Our target is a mean nearest-neighbour distance of 2.41 Å for ZnS (zinc blende), within 0.01 Å, and the setting to vary is the share of S replaced by Se. Each run is an RPBE calculation in GPAW. The calculations can only be run at a fixed set of settings, however: 0, 25, 50, 75 and 100 %.

The opening run is made at 50 % and returns 2.43 Å. Too high, then. Since one result says nothing about the direction of change, a further run follows at 100 %, producing 2.51 Å. The last change made matters worse, so we switch to the other side and run at 25 %. The result is 2.41 Å. Close enough to the target of 2.41 Å, that result ends the search.